# Finding the share of Br replaced by Cl at which Cs2InAgBr6 (Fm-3m) reaches the wanted volume per atom

The task is to find the share of Br replaced by Cl giving Cs2InAgBr6 (Fm-3m) a volume per atom of 32.375 Å³, to within 0.200 Å³. Runs are done with PBEsol in VASP. The available settings are limited to 0, 16.7, 66.7, 83.3 and 100 %.

The first run, at 66.7 %, gives 29.498 Å³. This falls short of the target. To learn the direction, we run at 16.7 % and get 31.758 Å³. A straight line through the last two runs reaches the target at about 3 %. The nearest available setting, 0 %, gives 32.510 Å³. This is close enough to the target, and the search ends after three runs.